This memo describes a search among 12 crystals that contain indium for a crystal whose elastic constant C11 is 264.86 GPa, within 8.00 GPa. Each candidate is calculated in turn with PBEsol in VASP 6.6.1.

For each candidate, the formation energy has been calculated before. These values are collected in the table below.

```
candidate              formation energy (eV/atom)
InAuSb2 (P-4m2)                            0.0844
GaIn3H12 (R-3m)                            0.2675
AlGa2InP4 (P-42m)                         -0.3788
Ga2In3Sb2As3 (R3m)                        -0.1352
LuInPd2 (Heusler)                         -0.8363
InCuAg2 (I4/mmm)                           0.0052
InCuGe (half-Heusler)                      0.2276
InSiCN (P3m1)                             -0.1151
Sc2AlInN4 (P3m1)                          -1.2004
In2AsP (R-3m)                             -0.0392
Ti2InW (P4/mmm)                           -0.2110
ScGaIn2O6 (P-6m2)                         -2.2035
```

For crystals that contain indium, earlier results indicate that the elastic constant C11 is mostly lower where the formation energy is higher. The choice of candidates follows this trend.

We start with InAuSb2, which gives 70.15 GPa.

Since the value is too low, the next choice is Sc2AlInN4, with a lower formation energy of -1.2004 eV/atom. The result is 239.67 GPa.

That is too low. A candidate with a lower formation energy is needed, so ScGaIn2O6 (-2.2035 eV/atom) comes next and gives 266.62 GPa.

That value is close enough to 264.86 GPa, so this crystal is the one sought, found after three runs.